Calculations with PBE+D3(BJ) in the unnamed plane-wave code are run on 11 hydrogen interstitials, one after the other, until one has a defect formation energy of 2.302 eV within 0.060 eV. Earlier calculations provide the maximum shift of a host atom for all candidates. They are listed here.

| candidate | crystal structure | defect | max. shift of a host atom (Å) |
|---|---|---|---|
| Zr2Hf3Se10 | P-3m1 | H interstitial, cell of 46 atoms | 0.1 |
| Nb2Se3S | P-6m2 | H interstitial, cell of 37 atoms | 0.0 |
| Bi2SO5 | Aem2 | H interstitial, cell of 33 atoms | 1.0 |
| Pt3Se4S2 | P-3m1 | H interstitial, cell of 37 atoms | 0.5 |
| WMoTe4 | P2_1/m | H interstitial, cell of 25 atoms | 0.2 |
| Hf3Se5S | P3m1 | H interstitial, cell of 37 atoms | 0.1 |
| SnO | P4/nmm | H interstitial, −0.75% biaxial strain in the (001) plane, cell of 33 atoms | 0.5 |
| W2Te3Se | Pm | H interstitial, cell of 25 atoms | 0.1 |
| NbWMo2S8 | Cm | H interstitial, cell of 25 atoms | 0.0 |
| GaSe | P-6m2 | H interstitial, cell of 33 atoms | 0.3 |
| HfTaSeS3 | P3m1 | H interstitial, cell of 25 atoms | 0.3 |

The choice is guided by earlier results for hydrogen interstitials. In these, the defect formation energy is mostly higher where the maximum shift of a host atom is larger.

We start with the H interstitial in Pt3Se4S2, which gives 0.605 eV.

The value is below the target, so we pick a larger maximum shift of a host atom. The H interstitial in Bi2SO5 has 1.0 Å and gives 2.283 eV.

This meets the target of 2.302 eV. The search ends here.